We look among 9 crystals of four elements for one with a refractive index of 1.9, within 0.1. The candidates are calculated one after the other with r2SCAN, using the unnamed code. Previous calculations provide the band gap of each candidate, and the table below gathers them together.

```
candidate     structure  band gap (eV)
LuYV2O8             I-4            3.1
Cs4Sn4BrCl11         Pm            3.4
BeAg2GeS4           I-4            2.0
Ba2TiSnO6         Fm-3m            3.4
Ba2LaSbO6         Fm-3m            4.9
Zn2GaAgS4         I-42m            2.0
Al2Ga3InP6           C2            1.9
Ga2InAg3S6         C2/m            1.4
Sc3AlGaN5            Cm            1.1
```

Since earlier results for crystals of four elements show the refractive index mostly to be lower when the band gap is larger, the candidates are chosen with this in mind.

We start with Sc3AlGaN5. Its refractive index is 2.8. Since the value exceeds the target, the next candidate should have a larger band gap. This is Ba2TiSnO6, at 3.4 eV, which yields 2.2. From the last two results, a straight line suggests a band gap of about 4.6 eV. The remaining candidate closest to this is Ba2LaSbO6 (4.9 eV), giving 2.0. This meets the target: Ba2LaSbO6 gives 2.0, found after three runs.